### Matching a target maximum atomic spin moment within crystals of the NiAs type

Among 10 crystals of the NiAs type, I want one whose maximum atomic spin moment is 1.702 μB, within 0.080 μB. I run PBE in FLEUR, one candidate after another. Before computing the values, I relaxed the structures with PBEsol.

Known densities of states near the Fermi level of the candidates, from earlier calculations:

```json
[
  {"candidate": "CrAs", "DOS within 0.2 eV of the Fermi level (states/eV per atom)": 0.582},
  {"candidate": "FeSb", "DOS within 0.2 eV of the Fermi level (states/eV per atom)": 0.841},
  {"candidate": "CoAg", "DOS within 0.2 eV of the Fermi level (states/eV per atom)": 1.015},
  {"candidate": "CoPd", "DOS within 0.2 eV of the Fermi level (states/eV per atom)": 1.003},
  {"candidate": "FeAs", "DOS within 0.2 eV of the Fermi level (states/eV per atom)": 0.853},
  {"candidate": "CrTe", "DOS within 0.2 eV of the Fermi level (states/eV per atom)": 0.719},
  {"candidate": "FePd", "DOS within 0.2 eV of the Fermi level (states/eV per atom)": 0.752},
  {"candidate": "FeSe", "DOS within 0.2 eV of the Fermi level (states/eV per atom)": 1.044},
  {"candidate": "CoPt", "DOS within 0.2 eV of the Fermi level (states/eV per atom)": 1.000},
  {"candidate": "CrSe", "DOS within 0.2 eV of the Fermi level (states/eV per atom)": 0.712}
]
```

I rely on a trend seen in earlier results for crystals of the NiAs type: a higher density of states near the Fermi level usually means a smaller maximum atomic spin moment. FeAs comes first. It gives 0.944 μB. Below target. The next choice is CrSe, with a lower density of states near the Fermi level of 0.712 states/eV per atom, giving 3.104 μB. Linear estimate: the target lies near a density of states near the Fermi level of 0.804 states/eV per atom. The closest remaining candidate is FeSb (0.841 states/eV per atom), which gives 1.214 μB. Too low a result was obtained, and the next candidate, FePd, was picked for its lower density of states near the Fermi level of 0.752 states/eV per atom. Its result is 2.908 μB. I made four runs in total and found nothing. Judging by those results and the search rule, the wanted density of states near the Fermi level lies between 0.752 states/eV per atom and 0.841 states/eV per atom. I have no untried candidate there. The closest I got was 1.214 μB, for FeSb.